For CuRuWMo (Pmm2), where does the lattice parameter c hit 4.727 Å, to within 0.003 Å, as we vary the pressure? We find out with r2SCAN in VASP. Now, runs can be done at 0, 2.5, 5, 7.5 and 10 GPa, but not at any other setting.

Our opening run at 0 GPa yields 4.742 Å. What we have so far is too high. Physics helps here: pressure usually shortens the lattice parameters. Following that, the next setting is 2.5 GPa, and it gives 4.726 Å. So we have hit the target of 4.727 Å within the tolerance, and it took two runs in total. Interpolated between the runs, the setting for exactly 4.727 Å would be about 2.34 GPa.